# Search over pressure for a chosen mean nearest-neighbour distance of Sn2Se6C (C222)

The task is to find the pressure at which Sn2Se6C (C222) has a mean nearest-neighbour distance of 2.253 Å, to within 0.002 Å. I use PBE in VASP for the runs. Calculations can be run at 0, 1.5, 3 and 4.5 GPa, but not at values in between or beyond these.

At 3 GPa, the first calculation yields 2.239 Å. At this point the result was too low. It is known that pressure usually brings the atoms closer together, so the next run used 0 GPa and gave 2.270 Å.

From the last two runs, a linear estimate gives roughly 1.6 GPa. I use 1.5 GPa, as close as the settings allow, and get 2.253 Å. The search is complete after three runs, as the result falls within the tolerance.

I collect all of the runs in the following table, in the order in which they were made.

```
pressure (GPa)  mean nearest-neighbour distance (Å)
3                                             2.239
0                                             2.270
1.5                                           2.253
```